Crystals that contain boron: search for a given bulk modulus

Among 12 crystals that contain boron, we looked for a bulk modulus of 142 GPa to within 8 GPa, calculating one candidate at a time with PET-OMat-S in UPET 0.3.1.

The volume per atom of each candidate was already known from earlier calculations and is listed below.

```
candidate          volume per atom (Å³)
Sc3B5As7P (Pm)                     17.2
VZn2BO6 (R3)                       10.0
GaInBAs3 (Imm2)                    21.9
CoNi2PtB2 (Fmm2)                    9.7
Ni2BC (Cc)                          8.3
HfB (rock salt)                    14.1
B3P2N (Cmc2_1)                      9.6
CaZrNi6B (P4mm)                    12.9
VCrB2 (C2/m)                        8.7
AlInB2Sb4 (Cm)                     25.3
Al4B4P3N5 (Pm)                     10.1
Ga3In2BSb6 (Pmm2)                  29.7
```

We used a trend from earlier results for crystals that contain boron: those with a larger volume per atom mostly have a lower bulk modulus. The search began with Al4B4P3N5. Its bulk modulus was 160 GPa. This was too high, so a crystal with a larger volume per atom came next: CaZrNi6B, whose volume per atom is 12.9 Å³. It gave 147 GPa. This was the crystal we were looking for, so the search ended after two runs.